**Identifying a crystal with the required surface energy from among films with (11-20) faces**

This memo sets out a search among 11 films with (11-20) faces for a surface energy of 3.774 J/m² within 0.100 J/m², calculating one candidate at a time with PBEsol in GPAW. For each candidate, the mean nearest-neighbour distance from previous calculations is tabulated below.

```
candidate       crystal structure    film  mean nearest-neighbour distance (Å)
MnZnS2(11-20)                P3m1   7.7 Å                                2.291
Si2GeC(11-20)                 R3m   5.3 Å                                2.001
Al2PN(11-20)                  R3m   6.9 Å                                1.976
BaSi2(11-20)                P-3m1   4.0 Å                                2.693
SiC(11-20)                   P3m1   7.7 Å                                1.728
PbS(11-20)              NiAs type  10.2 Å                                2.841
AlInTeC(11-20)                R3m   7.7 Å                                2.159
AlGeP(11-20)                 P3m1   7.8 Å                                2.361
TaVC(11-20)                  P3m1   6.0 Å                                2.015
TlSbPBr(11-20)                R3m   7.9 Å                                2.716
TiWC(11-20)                  P3m1   6.0 Å                                2.046
```

In films with (11-20) faces, earlier calculations show the surface energy tending to be lower when the mean nearest-neighbour distance is larger. Candidates are chosen with this in mind.

TiWC(11-20) was calculated first and gives 3.653 J/m². The value falls short of the target. We therefore moved to TaVC(11-20), whose mean nearest-neighbour distance is smaller at 2.015 Å, and obtained 3.727 J/m². That matches the target of 3.774 J/m², so this is the crystal being looked for.